At which pressure does the density of KCdF3 (cubic perovskite) reach 4.3 g/cm³? A deviation of 0.1 g/cm³ is allowed. The runs use PBEsol in GPAW 26.7.0. The settings at which a calculation may be performed are restricted to 0, 3, 6 and 12 GPa.

The first result is 4.1 g/cm³. It comes from the run at 0 GPa. So far the result was too low. It is known that pressure raises the density. That pointed to 6 GPa as the next setting. The run gave 4.5 g/cm³. The last two runs give a straight line. That line hits the target at roughly 3.0 GPa. So the next run is at 3 GPa. It yields 4.3 g/cm³. The target is met within the tolerance. That ends the search after three runs.

Below is a summary of all runs. They follow the order in which they were carried out.

| pressure (GPa) | density (g/cm³) |
|---|---|
| 0 | 4.1 |
| 6 | 4.5 |
| 3 | 4.3 |